**The volume per atom of CaHfTe3 (Pnma) as a function of share of Hf replaced by Zr**

At which share of Hf replaced by Zr does the volume per atom of CaHfTe3 (Pnma) come to 29.75 Å³, within 0.01 Å³? We answer this with PBEsol calculations in Quantum ESPRESSO. Calculations are available only at 0, 25, 50 and 75 %.

The calculation at 25 %, the starting point, gives 29.68 Å³. Since the result falls short of the target and the direction of change is not yet known, a second run follows at 50 %, yielding 29.72 Å³. A straight line through the last two runs reaches the target at about 69 %. The nearest available setting, 75 %, gives 29.75 Å³. This result lies within the tolerance, which ends the search after three runs.

The table below lists every run described above, in chronological order.

\begin{tabular}{lr}
\hline
share replaced (\%) & volume per atom (Å³) \\
\hline
25 & 29.68 \\
50 & 29.72 \\
75 & 29.75 \\
\hline
\end{tabular}